**Finding the strain along [001] under uniaxial stress at which SiGe3 (P-4m2) reaches a given volume per atom**

Which strain along [001] under uniaxial stress gives SiGe3 (P-4m2) a volume per atom of 22.129 Å³, within 0.030 Å³? Runs with MS2 in GPAW settle the question. Calculations are available only at the following settings: 0, +1.5, +3 and +4.5 %.

At +1.5 %, the first run yields 22.229 Å³. The value so far is too high. Since stretching a crystal usually gives it more volume, the next run uses 0 %, which gives 22.072 Å³. The target of 22.129 Å³ falls between the results for 0 % and +1.5 %, which are neighbours among the available settings. Neither result is within the tolerance, so the search ends without a match. The nearest value, 22.072 Å³, comes from 0 %, and linear interpolation places the target at about +0.5 %.